Worked example: the biaxial strain in the (001) plane at which HfTiO4 (I-4m2) reaches a given band gap

For HfTiO4 (I-4m2) we seek the biaxial strain in the (001) plane that brings its band gap to 2.257 eV, allowing a tolerance of 0.010 eV. The calculations are run with PBEsol in Quantum ESPRESSO 7.5. Runs are available at -2.4, -1.6, -0.8 and 0 % only, so the answer must be sought among these settings.

A first calculation at −0.8 % yields 2.336 eV. This is too high, and a single run cannot tell us which way to go, so a second run is made at 0 %. It gives 2.260 eV. We are within the tolerance, so the search is complete.